## Finding the biaxial strain in the (001) plane that gives Zn3Cd2TeSe4 (Imm2) a chosen in-plane stress

Question: at which biaxial strain in the (001) plane does the in-plane stress of Zn3Cd2TeSe4 (Imm2) reach 2.69 GPa, within 0.30 GPa? Calculations with Stillinger-Weber in LAMMPS 22 Jul 2025 answer it. Runs are possible only at the following settings: -3, -1.5, +1.5 and +3 %.

At +1.5 % the first run gives 1.37 GPa. The result so far is too low. As more stretching needs more tensile stress, the search moves to +3 %, which yields 2.59 GPa. The result is close enough to 2.69 GPa, and the search is complete after two runs.